Finding the strain along [0001] under uniaxial stress at which Ti2Si3C5 (P3m1) reaches a target transverse strain

The transverse strain of Ti2Si3C5 (P3m1) is to be brought to 0.111 %, within 0.020 %, by choosing the strain along [0001] under uniaxial stress. The calculations use UPET with PET-OMat-S. Calculations can be done at -1, -0.5, +0.5 and +1 % and at no other setting.

The first value, obtained at +1 %, is −0.217 %. It is known that a crystal that is stretched in one direction usually shrinks across it. With the current value too low, the search continues at −0.5 %, which yields 0.123 %. This agrees with 0.111 % to within the tolerance, and the search is complete.